**Finding the strain along [11-20] under uniaxial stress that gives WSeS (P-3m1) a chosen density**

The aim is a density of 9.16 g/cm³ for WSeS (P-3m1), within 0.01 g/cm³, and the setting to vary is the strain along [11-20] under uniaxial stress. Each run is a GFN1-xTB calculation in tblite 0.8.0. The runs I have available cover -1, 0, +1 and +2 % and nothing in between.

My first calculation is at 0 %. It gives 9.09 g/cm³.

The value so far is too low. Since stretching a crystal usually lowers its density, I move to -1 %, which gives 9.16 g/cm³. That is within the tolerance, so I stop here.